The question here is at which strain along [11-20] under uniaxial stress the density of PdTe2 (CdI2 type) reaches 8.253 g/cm³, within 0.004 g/cm³. We answer it with WC calculations in SIESTA 5.4.2. Runs can only be done at the following settings: -4.5, -3, -1.5 and 0 %.

The first run, at 0 %, gives 8.164 g/cm³. The value so far is too low. Since stretching a crystal usually lowers its density, the next setting to try is -3 %, and it gives 8.230 g/cm³.

A straight line through the last two runs reaches the target at about -4.0 %. The nearest available setting is -4.5 %, which gives 8.253 g/cm³. The target of 8.253 g/cm³ is met within the tolerance, and the search ends here.

The table below collects every run from this page, in the order they were made.

| strain (%) | density (g/cm³) |
|---|---|
| 0 | 8.164 |
| -3 | 8.230 |
| -4.5 | 8.253 |